Suppose we need NbRuO4 (Cmmm) with a volume per atom of 11.091 Å³, within 0.020 Å³. Which biaxial strain in the (010) plane achieves this? Calculations with PET-MAD-S 1.6 in UPET 0.3.1 will tell. Calculations are available only at the following settings: -1, -0.5, 0, +0.5 and +1 %.

At 0 %, the first result is 11.137 Å³. Recall that stretching a crystal usually gives it more volume. The value so far being too high, the next run takes -0.5 %, and the result is 11.049 Å³. No setting meets the target of 11.091 Å³. Its value falls between the results for -0.5 % and 0 %, which are neighbours, but both miss it. Of the two, -0.5 % comes closest at 11.049 Å³, and linear interpolation places the target at about -0.26 %.